At which strain along [001] under uniaxial stress does the transverse strain of AlGa2InAs4 (Cm) reach 0.213 %, within 0.040 %? I answer this with LDA calculations in VASP. The workflow only runs at a fixed set of settings, so I can choose among -1.5, -0.75, +0.75 and +1.5 % and no other values.

The first run, at -1.5 %, gives 0.405 %. At this point the result was too high. It is known that a crystal that is stretched in one direction usually shrinks across it, so the next run used -0.75 % and gave 0.197 %. The search is complete after two runs, as the result falls within the tolerance.